At which strain along [1-100] under uniaxial stress does the uniaxial stress of Pt2Si (P-62m) reach 2.611 GPa, within 0.200 GPa? I answer this with PBEsol calculations in VASP. Runs are available at -3, -1.5, +1.5 and +3 % and at no other setting.

The first calculation is at -3 %. It gives -1.580 GPa. The value so far is too low. Since more stretching needs more tensile stress, I know which side to search on, and I try -1.5 % next. It gives -0.908 GPa.

Still not far enough, although the direction is right. The run at +3 % gives 2.583 GPa. That is within the tolerance, which ends the search.